TiSi (Pnma): choice of share of Si replaced by Ge for a target lattice parameter a

The target is a lattice parameter a of 6.5343 Å for TiSi (Pnma), with a tolerance of 0.0030 Å. The setting varied is share of Si replaced by Ge. Each run is a PBE calculation in GPAW. Only 0, 6.25, 12.5 and 25 % can be used as settings.

At 6.25 %, the first result is 6.5526 Å. Too high. A single run cannot show the direction, so 0 % is tried next. It gives 6.5356 Å. That is within the allowed distance from 6.5343 Å. The search is complete.